# Selecting from crystals of three elements by effective electron mass

The task is to find, among 13 crystals of three elements, a crystal whose effective electron mass is 0.136 mₑ, to within 0.020 mₑ. Each candidate is calculated in turn with PBEsol in VASP. Earlier calculations already give the minimum direct gap of each candidate, as listed in the table below.

<table>
<tr><th>candidate</th><th>structure</th><th>minimum direct gap (eV)</th></tr>
<tr><td>ZnCd3Te4</td><td>P3m1</td><td>0.657</td></tr>
<tr><td>Mg3HgS4</td><td>P3m1</td><td>1.249</td></tr>
<tr><td>Zn2CdTe3</td><td>P6_3mc</td><td>0.838</td></tr>
<tr><td>Li2NiH4</td><td>I4/mmm</td><td>0.790</td></tr>
<tr><td>Zr2SiN4</td><td>Imma</td><td>0.955</td></tr>
<tr><td>AlSbO4</td><td>P3_221</td><td>2.666</td></tr>
<tr><td>CdSnO3</td><td>R3c</td><td>0.716</td></tr>
<tr><td>Cd3PbS4</td><td>R3m</td><td>1.414</td></tr>
<tr><td>CsTlF3</td><td>Fm-3m</td><td>2.429</td></tr>
<tr><td>Hf3GeO8</td><td>Amm2</td><td>2.542</td></tr>
<tr><td>Li2SeO4</td><td>Cmcm</td><td>3.681</td></tr>
<tr><td>HfNiGe</td><td>half-Heusler</td><td>1.200</td></tr>
<tr><td>Al3Ga2P5</td><td>R3m</td><td>1.937</td></tr>
</table>

For crystals of three elements, a larger minimum direct gap has mostly gone together with a larger effective electron mass in earlier results. We use this to decide which candidate to try. First we calculate Li2SeO4 and obtain 0.718 mₑ. This is too high, so a crystal with a smaller minimum direct gap comes next: HfNiGe, with 1.200 eV. It gives 0.605 mₑ. Too high. ZnCd3Te4, with a smaller minimum direct gap of 0.657 eV, comes next. It yields 0.065 mₑ. A linear estimate from the two most recent results suggests a minimum direct gap of roughly 0.728 eV. The closest candidate left is CdSnO3, at 0.716 eV, which yields 0.150 mₑ. With this result the search ends: this crystal is the one that was looked for.